Calculations with PET-MAD-S 1.6 in UPET were used to find the biaxial strain in the (010) plane giving GaInSbAs (Pm) a mean nearest-neighbour distance of 2.523 Å, within 0.003 Å. Only the settings -4.5, -3, -1.5 and 0 % were available for the runs.

At 0 %, the first run gave 2.563 Å.
So far the value had been too high. It is known that stretching a crystal usually moves its atoms apart. On that basis -3 % was chosen next, and it gave 2.524 Å.
This was close enough to 2.523 Å, and the search was closed after two runs.